This record follows a search for the biaxial strain in the (100) plane that brings the in-plane stress of InPS4 (I-4) to -0.80 GPa, within 0.07 GPa. All runs used r2SCAN in the unnamed code. Keep in mind that runs exist for -1.5, -0.75, +0.75 and +1.5 % only.

The search begins with a run at +1.5 %. The result is 0.69 GPa.

Given that the value is too high and that more stretching needs more tensile stress, the appropriate next setting is -0.75 %. It yields -0.38 GPa.

A straight line through the last two runs reaches the target at about -1.63 %. The nearest setting available is -1.5 %, which gives -0.76 GPa.

With this result the target of -0.80 GPa is met, and the search ends.